For CdSe (zinc blende), the share of Cd replaced by Mg was sought at which the lattice parameter a equalled 6.0766 Å to within 0.0100 Å. The lattice parameter a was calculated with HSE06 using the unnamed code. Runs were possible only at the following settings: 0, 33.3, 50, 83.3 and 100 %.

The initial setting was 83.3 %, for which 5.9841 Å was obtained. The result fell short of the target. With only one run, the direction of change was not yet known, so a further run was made at 100 %, which gave 5.9537 Å. A linear estimate from the last two runs placed the target near 32 %. The run was made at the closest available setting, 33.3 %, and gave 6.0785 Å. This met the target of 6.0766 Å within the tolerance, and no further runs were made.